Finding the pressure that gives TaNbC2 (P-3m1) a target change in volume per atom

Which pressure brings the change in volume per atom of TaNbC2 (P-3m1) to -4.56 %, within 0.20 %? The answer is sought with MACE-MPA-0 in MACE. Calculations are available only at the following settings: 4, 8, 12 and 16 GPa.

The first run, at 8 GPa, gives -2.38 %. Since the result is too high and one run cannot tell the direction, a second run follows at 12 GPa. It gives -3.45 %. The linear estimate from the last two runs is about 16.1 GPa. We take 16 GPa, the nearest setting available, and obtain -4.48 %. Here the result meets the tolerance, and the search ends.